### Biaxial strain in the (0001) plane as a route to a target in-plane stress in Si3N4 (P6_3/m)

This search looks for the biaxial strain in the (0001) plane at which the in-plane stress of Si3N4 (P6_3/m) equals -8.9 GPa, to within 1.0 GPa. All runs are done with MACE-MPA-0 in MACE. Runs can only be done at -2.4, -1.2, +1.2 and +2.4 %.

A first run at +1.2 % gives 6.2 GPa.

The current result is too high, and more stretching needs more tensile stress. The search therefore continues with -2.4 %, which gives -13.2 GPa.

A linear estimate from the last two runs points to about -1.6 %. The closest setting on offer is -1.2 %. It gives -6.5 GPa.

The target of -8.9 GPa lies between the results for -2.4 % and -1.2 %, which are neighbouring settings. Neither result is within the tolerance. The closer one is -1.2 %, with -6.5 GPa. A straight line between the two results reaches the target at about -1.6 %.

All runs are collected here in the order they were carried out.

| strain (%) | in-plane stress (GPa) |
|---|---|
| 1.2 | 6.2 |
| -2.4 | -13.2 |
| -1.2 | -6.5 |